PET-OMAD-S calculations in UPET are used to find the biaxial strain in the (001) plane at which the density of Ru2TeC (Pmn2_1) equals 9.36 g/cm³ to within 0.01 g/cm³. Runs are available at -1.6, -0.8, 0, +0.8 and +1.6 % and at no other settings.

The search opens with a run at +1.6 %, which gives 9.26 g/cm³.

The value obtained so far is too low. Since stretching a crystal usually lowers its density, the next run uses 0 %, which gives 9.36 g/cm³. That is within the tolerance, and the search stops here, after two runs in total.